Goal: find the strain along [0001] under uniaxial stress at which SrGaSnH (P3m1) has a transverse speed of sound of 2.467 km/s within 0.005 km/s, using PBEsol calculations in Quantum ESPRESSO. At settings other than 0, +1.5, +3 and +4.5 %, no runs can be done.

The search begins at 0 %, with a result of 2.497 km/s. Starting from an extreme setting gave a value that was too high. That leaves settings on one side only, and +3 % comes next, with a result of 2.433 km/s. By a linear estimate, the target lies at about +1.4 %. Running at the nearest setting, +1.5 %, yields 2.466 km/s. This falls within the tolerance, so the search for 2.467 km/s ends with three runs.